Finding the pressure that sets the basal-plane product of resistivity and mean free path of Ca2N (R-3m)

For Ca2N (R-3m), the basal-plane product of resistivity and mean free path should be 21.3 ×10⁻¹⁶ Ω m², within 0.1 ×10⁻¹⁶ Ω m². Which pressure gives this? PBE calculations in SIESTA are used to find out. The available settings are 0, 1, 2 and 3 GPa, and no others.

Start at 0 GPa. The result is 22.1 ×10⁻¹⁶ Ω m².

The first value was too high, and it came from an end setting. Only one direction is open. The next run uses 1 GPa and gives 21.7 ×10⁻¹⁶ Ω m².

A linear estimate from the last two runs gives about 2.0 GPa. The closest setting we can use is 2 GPa. The result is 21.3 ×10⁻¹⁶ Ω m².

The result is close enough to 21.3 ×10⁻¹⁶ Ω m². The search ends after three runs.